This search looks for a crystal with a volume per atom of 13.261 Å³, within 0.500 Å³, among 13 crystals of space group P-6m2 that contain copper. Each candidate is calculated separately with PBEsol as implemented in VASP 6.6.1.

Known values of the mean atomic mass are available for all candidates and are given in the following table.

\begin{tabular}{lr}
\hline
candidate & mean atomic mass (u) \\
\hline
Zn4CuAs3 & 68.73 \\
Al2CuIr & 77.43 \\
ScTlCu2O4 & 55.05 \\
Li2TlCuS2 & 57.65 \\
YFeNi3Cu & 64.06 \\
Cu5Sn & 72.74 \\
AlCu2BC2 & 31.48 \\
CoCu6Pt & 79.41 \\
Cs6CuAgO2 & 100.09 \\
Sr2NiCuP2 & 59.90 \\
AlCu4Si & 51.54 \\
Ba2Cu2AsP & 84.61 \\
GaCuO2 & 41.32 \\
\hline
\end{tabular}

The selection relies on a trend seen in earlier results for crystals of space group P-6m2 that contain copper: a higher mean atomic mass mostly accompanies a larger volume per atom.

1. The search begins with Cs6CuAgO2, which gives 37.928 Å³.
2. The result is too high. The next candidate therefore has a lower mean atomic mass: GaCuO2, at 41.32 u, which gives 11.323 Å³.
3. A linear estimate from the last two results puts the target near a mean atomic mass of 45.60 u. The nearest remaining candidate is AlCu4Si (51.54 u), which yields 12.226 Å³.
4. The last two results, taken on a straight line, reach the target at a mean atomic mass of approximately 63.25 u. The candidate closest to this value is YFeNi3Cu (64.06 u), for which the result is 13.464 Å³.

With this result the target of 13.261 Å³ is met within the tolerance, and the search among the crystals ends here.